The question addressed is which thickness of a film with (110) faces brings the electron affinity of ZnO (zinc blende) to 4.922 eV, within 0.010 eV. Answers are obtained from LDA calculations carried out in CP2K. Calculations are available only at the following settings: 6.4, 8, 9.7 and 11.3 Å.

A first calculation is made at 11.3 Å and returns 5.189 eV. The first run used the extreme setting, and the value it gave is too high. Only settings on one side of the range remain, so 8 Å is tried next. It gives 5.012 eV. The direction of the last step was correct, but its size was insufficient. At 6.4 Å, further along, the result is 4.929 eV. This value satisfies the tolerance, and the search therefore ends.